At which biaxial strain in the (0001) plane does the volume per atom of Ti6Si2B (P-62m) reach 14.877 Å³, within 0.020 Å³? Calculations with MACE-MPA-0 in MACE answer this. Calculations are available only at -0.8, 0, +0.8 and +1.6 %.

Starting at 0 %, the value is 14.624 Å³.

The value so far is too low. Since stretching a crystal usually gives it more volume, the next setting is +0.8 %, which gives 14.745 Å³.

By a straight line through the last two points the target lies at about +1.67 %. The run at +1.6 %, nearest to it, gives 14.866 Å³.

That lies close enough to the target of 14.877 Å³, and the search stops here.